The aim here is to find the share of Sc replaced by Al at which Sc3BiO6 (R3) has a lattice parameter a of 5.390 Å, give or take 0.020 Å, using calculations with MACE-MPA-0 in MACE. Any answer has to come from a short list, since runs are available at 0, 33.3, 66.7 and 100 % and nowhere in between.

Starting at 100 %, we obtain 5.129 Å.

The search began at an extreme setting, and the result came out too low. That leaves settings on one side only. Trying 33.3 % next gives 5.385 Å.

That lies within the tolerance, and no further runs are needed.